This search looks for the thickness of a film with (111) faces at which the mean nearest-neighbour distance of Cu2O (Pn-3m) equals 1.8578 Å, with a tolerance of 0.0002 Å. The calculations are done with PBE in Quantum ESPRESSO. No setting other than 5, 7.5, 10 and 12.4 Å is available for a run.

At 10 Å, the starting point, the result is 1.8584 Å. Since the value is too high and one run cannot indicate the direction, 7.5 Å is tried next and gives 1.8578 Å. With the target at 1.8578 Å, the result falls within the tolerance. The search therefore stops.